## Finding a crystal with a chosen mean nearest-neighbour distance among crystals of space group P4/mmm

Which of 14 crystals of space group P4/mmm has a mean nearest-neighbour distance of 2.243 Å, to within 0.030 Å? We calculate the mean nearest-neighbour distance for one candidate at a time, using r2SCAN in the unnamed code.

Before any calculation, the mean atomic mass of all candidates is known. It is listed below.

```
candidate  mean atomic mass (u)
SrTa2PbO6                    75
TiRu2Ge                      81
FeNiPd2                      82
K2TaNbO6                     45
In2Au                       142
Li5TiAs2N                    27
Cu2AgRu                      84
Ga2Ni2N                      54
Rb4Cd2CS2                    71
In6Ni                       107
ZrSiN2                       37
NbAlRh2                      81
FePbO2                       74
MgZnSe2                      62
```

Earlier results for crystals of space group P4/mmm show that those with a higher mean atomic mass mostly have a larger mean nearest-neighbour distance, and we use this to guide the choice among the candidates.

First we calculate MgZnSe2 and obtain a mean nearest-neighbour distance of 2.698 Å.

This is too high, so we turn to a crystal with a lower mean atomic mass: Li5TiAs2N, whose mean atomic mass is 27 u. It gives 2.205 Å.

A linear estimate from the last two points places the target at a mean atomic mass of roughly 30 u. We therefore take ZrSiN2 (37 u), the nearest of those left, and obtain 2.243 Å.

This crystal is therefore the one we were looking for.